The question is at what share of V replaced by W the density of Ti3V2Si3 (P6_3/mcm) equals 6.170 g/cm³, give or take 0.200 g/cm³. Each run is an r2SCAN calculation in VASP 6.6.1. Keep in mind that runs are restricted to 0, 25, 50, 75 and 100 %.

We start at 25 % and get 5.684 g/cm³. That is too low. One run alone does not tell which way to go, so the next is at 50 %. It gives 6.543 g/cm³. Between 25 % and 50 % there are no other settings, and the target of 6.170 g/cm³ lies between their results. Neither result is within the tolerance, so no setting fits. The best we have is 50 %, giving 6.543 g/cm³. A linear estimate places the target near 39 %.